The target is a minimum direct gap of 5.779 eV for SiO2 (Cc), with a tolerance of 0.020 eV. The pressure is varied, and each setting is calculated with LDA in GPAW. Relaxation of the structures was done earlier, with r2SCAN. Only the values 0, 3, 6 and 9 GPa can be sampled in the calculations.

The starting point is 0 GPa. It gives 5.534 eV.

Run one used the outermost setting, and the value came out too low. The remaining settings are all on one side. The search moved to 6 GPa. This run gave 5.911 eV.

A linear estimate from the last two runs puts the target near 3.9 GPa. The closest setting is 3 GPa. It gives 5.766 eV.

This result lies close enough to the target of 5.779 eV. The search stops after three runs.